How the biaxial strain in the (0001) plane is chosen to give ZrSe2 (CdI2 type) a wanted maximum zone-centre phonon frequency without LO shift

The task is to find the biaxial strain in the (0001) plane at which ZrSe2 (CdI2 type) has a maximum zone-centre phonon frequency without LO shift of 260.1 cm⁻¹, within 0.7 cm⁻¹. For this, calculations are made with SevenNet-0+D3(BJ) in SevenNet 0.13.0. The choice of settings is limited, since a run can be set up only at -2.25, -1.5, -0.75 and 0 %.

First, the calculation is run at 0 %, giving 245.6 cm⁻¹. The first run was made at an end of the range, and the value obtained was too low. Only the settings on one side therefore remain, so −0.75 % is tried next. It gives 250.5 cm⁻¹. From the last two runs, a straight line gives about −2.22 % for the target. The closest available setting, −2.25 %, is chosen, and 260.4 cm⁻¹ is found. The required accuracy has been reached, and the search is finished with three runs.